# Searching crystals that contain phosphorus for a target band gap

The aim is to find, among 8 crystals that contain phosphorus, a crystal whose band gap comes to 1.5 eV within 0.1 eV. The band gap of one candidate at a time is calculated with M11-L in VASP. The calculations start from crystal structures that had previously been relaxed with r2SCAN.

Before any calculation of the target property, the mean atomic mass of every candidate was already available, as listed below.

| candidate | mean atomic mass (u) |
|---|---|
| Si2PN3 (P2_1) | 21.53 |
| GaP (wurtzite) | 50.35 |
| GaBP2 (Cm) | 35.62 |
| NaZnP (P4/nmm) | 39.78 |
| NaMgP (P4/nmm) | 26.09 |
| Ge2PN3 (P2_1) | 36.38 |
| BP (wurtzite) | 20.89 |
| CdHgAs2P2 (C2) | 87.47 |

Earlier results for crystals that contain phosphorus show that those with a higher mean atomic mass mostly have a smaller band gap, and this guided the choice of candidates. A first calculation, for NaZnP, returns 1.0 eV. The result is too low. A crystal with a lower mean atomic mass is chosen next, namely Si2PN3, with 21.53 u, and the calculation gives 2.5 eV. According to a linear estimate based on the last two results, a mean atomic mass of about 33.70 u should meet the target. Of the remaining candidates, GaBP2 lies closest at 35.62 u, and the calculation returns 1.4 eV. This crystal is the one that was looked for, and the search stopped here.